This entry records a search over biaxial strain in the (001) plane for AlInO3 (Cm). The target is a density of 5.82 g/cm³, within 0.01 g/cm³, and each run is a revPBE+D3 calculation in SIESTA. The available runs cover -3, -2, -1 and 0 % and nothing in between.

The first run, at 0 %, gives 5.56 g/cm³.

With the value too low, I used what is known from physics: stretching a crystal usually lowers its density. That pointed me to -2 %, and the run gave 5.73 g/cm³.

From a straight line through the last two runs I expect the target near -3.1 %, so I go to -3 %, the closest available. The result is 5.82 g/cm³.

That is close enough, so no further runs were needed.